# Searching crystals of space group Cmc2_1 for a target volume per atom

The task is to find, among 10 crystals of space group Cmc2_1, one with a volume per atom of 10.2 Å³, to within 0.1 Å³. Each candidate is calculated separately with rigid-ion Morse in LAMMPS.

The table below lists each candidate with its mean atomic mass, which is known in advance.

<table>
<tr><th>candidate</th><th>mean atomic mass (u)</th></tr>
<tr><td>Li2SiO3</td><td>14.99</td></tr>
<tr><td>MgTiSnO5</td><td>33.86</td></tr>
<tr><td>Mg2ZnO3</td><td>27.00</td></tr>
<tr><td>MgZn2O3</td><td>33.84</td></tr>
<tr><td>Li2GeO3</td><td>22.42</td></tr>
<tr><td>Li2SnO3</td><td>30.10</td></tr>
<tr><td>BaCaSnO4</td><td>51.44</td></tr>
<tr><td>TiAl2O5</td><td>22.73</td></tr>
<tr><td>Sc2ZrO5</td><td>32.64</td></tr>
<tr><td>Mg3Ti2O7</td><td>23.39</td></tr>
</table>

To choose among the candidates, we use what earlier results for crystals of space group Cmc2_1 show: a higher mean atomic mass mostly comes with a larger volume per atom.

For BaCaSnO4, the first candidate, the calculated volume per atom is 15.1 Å³. Because this is too high, we try TiAl2O5, which has a lower mean atomic mass (22.73 u), and obtain 10.1 Å³. This crystal meets the target of 10.2 Å³, and the search stops after two runs.